# Which biaxial strain in the (001) plane gives the wanted mean nearest-neighbour distance for HfCdCu2O4 (C2/m)

Target: a mean nearest-neighbour distance of 1.9520 Å for HfCdCu2O4 (C2/m), within 0.0010 Å. The setting to vary is the biaxial strain in the (001) plane. All runs use MACE-MPA-0 in MACE. Only 0, +1, +2 and +3 % can be used. Other settings are not available for runs.

The first run is at 0 %. It gives 1.9271 Å.

The value so far is too low. It is known that stretching a crystal usually moves its atoms apart. The next setting is therefore +1 %. It gives 1.9351 Å.

The last two runs suggest, on a straight line, a setting of about +3.1 %. The nearest available one is +3 %. At +3 %, the value is 1.9525 Å.

This lies within the tolerance. The search took three runs.

The runs above are summarized in the table below. They are listed in the sequence in which they were run.

| strain (%) | mean nearest-neighbour distance (Å) |
|---|---|
| 0 | 1.9271 |
| 1 | 1.9351 |
| 3 | 1.9525 |